Which of the crystals that contain indium has the minimum direct gap we want

Which of these 14 crystals that contain indium has a minimum direct gap of 1.443 eV, within 0.040 eV? We find out by calculating minimum direct gap for one candidate after another with LDA in CP2K.

Here is the mean nearest-neighbour distance of each candidate, from earlier calculations:

| candidate | structure | mean nearest-neighbour distance (Å) |
|---|---|---|
| Y2In5N7 | R-3m | 2.34 |
| InAlSb2 | I-42d | 2.68 |
| CaInAsO | P6_3mc | 2.27 |
| Sc5InN6 | C2/m | 2.18 |
| GaIn2Se3 | C2/m | 2.56 |
| Ga5InN6 | Cm | 1.95 |
| Al2InN3 | I4/mmm | 2.00 |
| GaInAsP | Cm | 2.42 |
| In3Br2Cl | P-6m2 | 3.14 |
| In4SiSnO10 | Amm2 | 1.96 |
| ScGaIn2N4 | Cm | 2.03 |
| Y2ScInN4 | Pmmm | 2.31 |
| Sc2GaInN4 | Cmmm | 2.17 |
| AlGaInN3 | Cm | 1.93 |

In crystals that contain indium, the trend from earlier results is that the minimum direct gap is mostly smaller where the mean nearest-neighbour distance is larger. We'll let that guide the choice. Our first calculation is for ScGaIn2N4, and it gives 1.090 eV. Too low. Next is AlGaInN3, whose mean nearest-neighbour distance is smaller at 1.93 Å, and it gives 1.427 eV. That matches the target of 1.443 eV within the tolerance, so this crystal is the one we wanted.